Tuning the volume per atom of HfNi6Si3Ge3 (P-6m2) by biaxial strain in the (0001) plane

Which biaxial strain in the (0001) plane gives HfNi6Si3Ge3 (P-6m2) a volume per atom of 12.14 Å³ within 0.02 Å³? Calculations with PET-MAD-S 1.6 in UPET 0.3.1 answer this. Only -2.25, -1.5, -0.75 and 0 % can be used as settings for the runs.

A first calculation at 0 % returns 12.57 Å³. The search moves to -1.5 %, because the value is too high and stretching a crystal usually gives it more volume. The result there is 12.29 Å³.

A straight line through the last two results puts the target near -2.30 %. We run the nearest available setting, -2.25 %, and get 12.15 Å³. The tolerance is met, and the search concludes.